Search over biaxial strain in the (001) plane for a target in-plane stress in MnMoGe2 (P2_1)

Goal: find the biaxial strain in the (001) plane at which the in-plane stress of MnMoGe2 (P2_1) reaches 3.091 GPa, within 0.600 GPa. We run PBE calculations in VASP. The only settings we can calculate are -2, -1, +1 and +2 %.

The run at +2 % gives 5.170 GPa. So far the value is too high, and more stretching needs more tensile stress. This points to +1 % as the next setting. It gives 2.740 GPa. That is within the tolerance. The search takes two runs in total. Between the runs, interpolation places exactly 3.091 GPa at roughly +1.14 %.